**Finding the strain along [0001] under uniaxial stress that gives Si3Ge5 (P3m1) a chosen volume per atom**

At which strain along [0001] under uniaxial stress does the volume per atom of Si3Ge5 (P3m1) come to 21.261 Å³? The tolerance is 0.020 Å³. To answer this, I ran Tersoff calculations in LAMMPS. Runs are possible only at the following settings: -3.6, -2.4, -1.2 and 0 %.

A first run is made at 0 %. It gives 21.599 Å³.

So far the result is too high. Since stretching a crystal usually gives it more volume, the next setting should be -2.4 %. The run with -2.4 % gives 21.270 Å³. This result is within the tolerance of the target. The search ends here.